**The pressure at which SnSiO4 (P2_1/c) reaches a target density**

For SnSiO4 (P2_1/c), we search for the pressure that gives a density of 5.93 g/cm³ within 0.01 g/cm³. The calculations use PBEsol in VASP 6.6.1. Calculations are possible at 0, 2.5, 5 and 7.5 GPa and at no intermediate or further settings.

At 2.5 GPa, the first run yields 5.99 g/cm³.

So far the result is too high, and pressure raises the density. The search therefore continues with 0 GPa and obtains 5.92 g/cm³.

This is close enough to the target of 5.93 g/cm³, which ends the search after two runs.